We have 14 crystals with the cubic perovskite structure and want one whose transverse speed of sound is 3.433 km/s, give or take 0.100 km/s. The transverse speed of sound is calculated with MACE-MPA-0 in MACE, one candidate at a time.

Earlier calculations already give the mean nearest-neighbour distance of each candidate, listed below.

```
candidate  mean nearest-neighbour distance (Å)
RbVF3                                    2.311
CsPbBr3                                  3.255
BaSnO3                                   2.265
KTaO3                                    2.182
CaSiO3                                   1.950
NaNbO3                                   2.170
CsCdBr3                                  3.056
ScAgO3                                   2.169
CsHgCl3                                  2.927
KNbO3                                    2.197
MnTlF3                                   2.342
TiSnO3                                   2.135
MgSnO3                                   2.178
AlGaO3                                   2.010
```

Previous calculations on crystals with the cubic perovskite structure show a pattern: where the mean nearest-neighbour distance is larger, the transverse speed of sound is mostly lower. This steers our choice. First up is NaNbO3, with a transverse speed of sound of 4.709 km/s. To bring the value down to the target, we chose a crystal with a larger mean nearest-neighbour distance, namely MnTlF3 at 2.342 Å. The result is 2.017 km/s. Drawing a straight line through the two latest results, the target should sit at a mean nearest-neighbour distance of roughly 2.252 Å. Among those left, BaSnO3 is nearest at 2.265 Å. Its result is 3.470 km/s. With that, we have found the crystal we wanted, and no further candidates need checking.